The task: among 12 crystals of two elements, find one with a density of 4.546 g/cm³, within 0.200 g/cm³. Each candidate is calculated in turn with PET-OMAD-S+D3(BJ) in UPET 0.3.1.

The table lists the known mean atomic mass of each candidate:

```
candidate,structure,mean atomic mass (u)
SrCl2,fluorite,52.8
BeS,zinc blende,20.5
HC2,P2_1/c,8.3
CdF2,fluorite,50.1
CdS,rock salt,72.2
GeO2,P3_221,34.9
GeO2,P4_2/mnm,34.9
CuBr,zinc blende,71.7
SnO2,Pbca,50.2
Ta2O5,I4/mmm,63.1
Bi2Se3,R-3m,131.0
Ta2O5,Pmm2,63.1
```

The choice is guided by earlier results. In crystals of two elements, a higher mean atomic mass mostly comes with a higher density.

Candidate one is CdF2. Its calculated density is 6.483 g/cm³. The value is above the target. Next is BeS, with a lower mean atomic mass of 20.5 u. It gives 2.476 g/cm³. That is too low. So a crystal with a higher mean atomic mass comes next: GeO2 (P3_221), whose mean atomic mass is 34.9 u. It gives 4.429 g/cm³. Close enough. This is the crystal with a result near 4.546 g/cm³, and no more candidates are needed.